Among 13 films with (11-20) faces, we look for one with an electron affinity of 3.74 eV, to within 0.05 eV. Candidates are calculated one after another with HSE06+D3(BJ) in VASP. The structures used here come from an earlier relaxation with PBEsol.

The band gap of every candidate is already known from earlier calculations. The table lists these values.

```
candidate,crystal structure,film,band gap (eV)
AlGaSbP(11-20),P3m1,8.2 Å,1.85
AlGaPN(11-20),P3m1,7.0 Å,2.02
GaInSb2(11-20),R3m,6.7 Å,0.50
AlGa2InSb4(11-20),P3m1,11.0 Å,1.41
GaInAsP(11-20),P3m1,8.1 Å,2.11
HgCdTe2(11-20),P3m1,9.2 Å,1.89
GaInSbP(11-20),R3m,4.2 Å,2.11
Ga3AlAs4(11-20),P3m1,4.0 Å,2.54
InN(11-20),wurtzite,7.1 Å,1.28
CdZnS2(11-20),P3m1,3.9 Å,3.79
Al4C3(11-20),R-3m,8.3 Å,1.68
SrCaO2(11-20),P-6m2,6.8 Å,1.81
Li2Ag2BrCl3(11-20),R3m,9.5 Å,3.76
```

The choice of candidate rests on a trend from earlier results for films with (11-20) faces. Those with a larger band gap mostly show a smaller electron affinity.

The calculation for Al4C3(11-20), the first candidate, gives 3.54 eV. Below the target: the next choice is AlGa2InSb4(11-20), with a smaller band gap of 1.41 eV, giving 3.71 eV. Its value matches the target of 3.74 eV within the tolerance, so this is the crystal we were looking for.